# Crystals of space group Pmm2 that contain tellurium screened for a target maximum zone-centre phonon frequency without LO shift

This memo describes a search among 11 crystals of space group Pmm2 that contain tellurium for a crystal whose maximum zone-centre phonon frequency without LO shift is 275.20 cm⁻¹, within 10.00 cm⁻¹. Each candidate is calculated in turn with PBEsol in VASP. The following table gives the volume per atom of the candidates, based on earlier calculations.

| candidate | volume per atom (Å³) |
|---|---|
| MgZnHg2Te4 | 32.558 |
| Hg4TeSe3 | 30.347 |
| ScCuTeO | 17.697 |
| ScAuTeS | 22.165 |
| LiScTeS | 21.716 |
| CdHg3Te3Se | 32.985 |
| ScAgTeS | 22.203 |
| ScCuTeS | 20.657 |
| Zn4TeSeS2 | 22.039 |
| CdHgTeSe | 31.460 |
| MgZn5Te6 | 28.818 |

Earlier results for crystals of space group Pmm2 that contain tellurium show that those with a larger volume per atom mostly have a lower maximum zone-centre phonon frequency without LO shift. This guides the choice of candidates.

First, ScAgTeS is calculated, giving 317.29 cm⁻¹.

This is too high, so the next candidate has a larger volume per atom: MgZn5Te6, whose volume per atom is 28.818 Å³. It gives 268.93 cm⁻¹.

This crystal meets the requirement, and the search ends here.